### On the biaxial strain in the (001) plane required for a given in-plane stress of GeO2 (rutile)

For GeO2 (rutile), the biaxial strain in the (001) plane is sought at which the in-plane stress comes to 7.703 GPa, within 0.900 GPa. Each run is a calculation with PBE in VASP 6.6.1. The set of settings at which calculations were possible is limited to -3, -1.5, +1.5 and +3 %.

The search begins at -3 %, where the value obtained is -11.106 GPa. The search has so far produced a value that is too low. As more stretching needs more tensile stress, the next run is made at -1.5 %, which returns -5.089 GPa. A straight line through the last two results reaches the target at about +1.7 %. The nearest available setting is +1.5 %, which gives 4.180 GPa. The last two results, joined by a straight line, indicate a setting of about +2.6 %. The next run uses the closest available value, +3 %, and gives 7.446 GPa. The target is thus reached within the tolerance, and the search ends here.